# Target lattice parameter a of AlBN2 (P-6m2) and the corresponding pressure

Calculations with rVV10 in the unnamed plane-wave code were used to find the pressure at which AlBN2 (P-6m2) attains a lattice parameter a of 2.8787 Å, within 0.0010 Å. Calculations can be performed only at the following settings: 0, 2, 4 and 6 GPa.

The search was begun at 4 GPa, where 2.8639 Å was obtained. The result up to this point was too low. This, together with the fact that pressure usually shortens the lattice parameters, led to 2 GPa being calculated next, and 2.8709 Å was obtained. A straight line through the last two runs reaches the target at about −0.2 GPa. The nearest available setting, 0 GPa, gave 2.8786 Å. This lies within the tolerance, and the search was ended after three runs.